Runs with PBE in CP2K were carried out on ScTaMo2 (P2/m) to find the biaxial strain in the (001) plane that gives an in-plane stress of -4.115 GPa, within 0.600 GPa. For this question, results can be obtained at -2, -1, +1 and +2 % only.

A first run was made at -1 %, giving -2.682 GPa. Because more stretching needs more tensile stress, a value that is too high indicates on which side the next setting should lie. The run is therefore made with -2 %. It gives -5.534 GPa. With -2 %, the closest result of -5.534 GPa is obtained, but it is not within the tolerance. The target of -4.115 GPa is enclosed by the results for the neighbouring settings -2 % and -1 %. If a straight line is drawn between these two results, the target is reached at about -1.5 %.